A search of crystals that contain carbon for a given density

We seek, among 13 crystals that contain carbon, a crystal whose density is 7.39 g/cm³ to within 0.30 g/cm³. Each candidate is calculated in turn using PBEsol in VASP. The candidates and their known mean atomic masses:

| candidate | structure | mean atomic mass (u) |
|---|---|---|
| Zr3TiC4 | Pm-3m | 46.20 |
| ZrTa3C4 | C2/m | 85.26 |
| B4C | R-3m | 11.05 |
| KCdHCO3 | P-6m2 | 30.36 |
| SiSnPbC | Pm | 91.50 |
| ScZrBC2 | Cmcm | 34.20 |
| Zr2Ti2C3N | R-3m | 41.03 |
| Zr6C5 | C2/m | 55.22 |
| SiC | NiAs type | 20.05 |
| SnCO4 | P321 | 32.45 |
| ZrHfWC3 | P3m1 | 81.60 |
| Ta3P2C | Amm2 | 102.80 |
| TiNb5Cr2C4 | Pm | 55.37 |

Earlier results for crystals that contain carbon show that those with a higher mean atomic mass mostly have a higher density. This guides the choice of the next candidate.

For B4C, the first candidate, the calculation gives 2.50 g/cm³. The result falls short of the target. We therefore choose TiNb5Cr2C4, whose mean atomic mass is higher (55.37 u), and obtain 7.34 g/cm³. The condition is satisfied, and the search is complete after two runs.